### A target maximum zone-centre phonon frequency without LO shift among crystals of space group Cm

Which of 12 crystals of space group Cm has a maximum zone-centre phonon frequency without LO shift of 848.18 cm⁻¹, within 20.00 cm⁻¹? The maximum zone-centre phonon frequency without LO shift is calculated for one candidate at a time with SevenNet-l3i5 in SevenNet.

The mean nearest-neighbour distance of each candidate has been calculated before. The table that follows reports these results.

| candidate | mean nearest-neighbour distance (Å) |
|---|---|
| CsRbGa6 | 2.876 |
| AlGa5N6 | 1.945 |
| SiGe3Sn2 | 2.506 |
| Cd2FeAgTe4 | 2.736 |
| AlGa2InS6 | 2.322 |
| ScIn3O6 | 2.094 |
| TaNb2CN2 | 2.235 |
| ZrSnPb2O6 | 2.134 |
| Si7Ge3 | 2.385 |
| ZrHfGe2O8 | 1.884 |
| Al4As3P | 2.431 |
| CdSnO3 | 2.110 |

Among crystals of space group Cm, a larger mean nearest-neighbour distance has in earlier results mostly gone together with a lower maximum zone-centre phonon frequency without LO shift. The search draws on this tendency.

Starting with TaNb2CN2, we obtain 613.38 cm⁻¹. Too low a result points to a crystal with a smaller mean nearest-neighbour distance. The choice is ZrHfGe2O8, with 1.884 Å. It yields 840.31 cm⁻¹. This lies within the tolerance. This crystal is the one that was sought.